We search for the strain along [100] under uniaxial stress that sets the maximum zone-centre phonon frequency without LO shift of Ta2O5 (Cmmm) to 822.4 cm⁻¹ within 0.8 cm⁻¹. Each run uses PBE in the unnamed plane-wave code. Calculations are available only at -3, -1.5, 0, +1.5 and +3 %.

The first run, at 0 %, gives 827.1 cm⁻¹. This is above the target. We probe a second setting, +1.5 %, to find the trend. The result is 822.9 cm⁻¹. The target, 822.4 cm⁻¹, is thus met within the tolerance. In total the search took two runs.